## Finding the thickness of a film with (100) faces that gives AlAgHg2S4 (I-42m) the wanted electron affinity

So, for AlAgHg2S4 (I-42m), we're looking for the thickness of a film with (100) faces where the electron affinity comes out at 4.45 eV, within 0.05 eV. Each run is an HSE06 calculation in the unnamed code. Our options for the calculation are 5.8, 8.6, 11.5 and 14.4 Å. Any answer has to be one of these.

Starting with 14.4 Å, the result is 4.97 eV.

Look at where we started: an end of the range, and the value was already too high. Only one direction is left, so we go to 8.6 Å, which gives 4.46 eV.

So we are within the tolerance of the target and can stop here.